### Determination of the pressure at which PbTe (rock salt) attains a specified linear thermal expansion coefficient at 300 K

The aim is a linear thermal expansion coefficient at 300 K of 13.8 ×10⁻⁶/K (tolerance 0.3 ×10⁻⁶/K) for PbTe (rock salt), to be reached by adjusting the pressure. All runs are carried out with VASP at the PBEsol level. No settings other than 0, 1, 2 and 3 GPa are available for runs.

A first calculation is made at 0 GPa, with the result 18.1 ×10⁻⁶/K. At the outermost setting used in the first run, the value came out too high, which leaves only the settings on one side. Of these, 1 GPa is taken next and gives 15.5 ×10⁻⁶/K. On a straight line through the last two results the target lies near 1.7 GPa. This is approximated by 2 GPa, which gives 13.7 ×10⁻⁶/K. Agreement with the target within the tolerance is reached, and the search is closed, three runs having been made.